This report follows a search among 9 crystals of space group P-3m1 that contain fluorine. The target is a minimum direct gap of 2.677 eV within 0.300 eV, and we calculate each candidate with HSE06 in VASP. Before these calculations, PBEsol relaxes all crystal structures. The following table gives the known mean atomic mass for each candidate.

| candidate | mean atomic mass (u) |
|---|---|
| Rb4TiPtF12 | 45.2 |
| Cs2ZrF6 | 52.3 |
| Cs2TiF6 | 47.5 |
| Cs2HfF6 | 62.0 |
| Rb4TaGaF12 | 45.6 |
| Sc2CF2 | 28.0 |
| Rb4VGaF12 | 38.4 |
| InF3 | 43.0 |
| Sc3C2F | 29.6 |

The search relies on earlier results for crystals of space group P-3m1 that contain fluorine, in which a higher mean atomic mass mostly comes with a larger minimum direct gap.

The search begins with Cs2TiF6. Its minimum direct gap is 7.178 eV. To bring the value down, we take Sc3C2F, a crystal with a lower mean atomic mass of 29.6 u. The result is 1.210 eV. Too low. We therefore turn to Rb4VGaF12, whose mean atomic mass is higher at 38.4 u, and obtain 2.787 eV. With this result the crystal matches 2.677 eV, and the search stops after three runs.